Which of 12 crystals of three elements has an electronic permittivity of 4.819, within 0.200, was determined by calculating the electronic permittivity of the candidates one by one with r2SCAN+D3(BJ)-ATM in the unnamed plane-wave code. The structures used here were obtained from a preceding relaxation with r2SCAN. The following table lists the candidates together with their band gap, taken from earlier calculations.

| candidate | structure | band gap (eV) |
|---|---|---|
| SiGeO4 | C222_1 | 5.20 |
| AcClO | P4/nmm | 4.84 |
| ZrHf3O8 | P1 | 4.65 |
| Sr3Ta2O8 | R-3m | 4.88 |
| HfSnO4 | Pnc2 | 3.74 |
| Ge5SnN8 | Pm | 2.06 |
| HfSn3O8 | P2 | 3.03 |
| LaNbS4 | I4_1/a | 1.58 |
| ScCuS2 | I-42d | 1.29 |
| MgZnO2 | Pmc2_1 | 2.66 |
| LuYO3 | C2/m | 4.73 |
| SiGeO4 | P2 | 5.11 |

For crystals of three elements, earlier results indicate that the electronic permittivity is mostly lower when the band gap is larger. This relation was applied in selecting the candidates.

The calculation for LaNbS4, chosen as the first candidate, yielded 7.609.

A crystal with a larger band gap was required, since the result was too high. For HfSnO4, with 3.74 eV, the calculation yielded 4.261.

Fitting a straight line to the last two results pointed to a band gap of about 3.38 eV. Next was HfSn3O8, with 3.03 eV, the nearest available. Result: 4.216.

With HfSn3O8, the result departed from the target despite the rule of thumb, so the band gap is evidently not decisive on its own. The search was then continued. Since the value fell short of the target, MgZnO2, with a smaller band gap of 2.66 eV, was calculated next, yielding 3.389.

The result for MgZnO2 moved away from the target, contrary to the rule of thumb, which indicates that the band gap is not the only factor. The search was nevertheless continued. A crystal with a smaller band gap was required, since the result was too low. For Ge5SnN8, with 2.06 eV, the calculation yielded 5.001.

This crystal matches the target of 4.819 within the tolerance and was accordingly taken as the result of the search.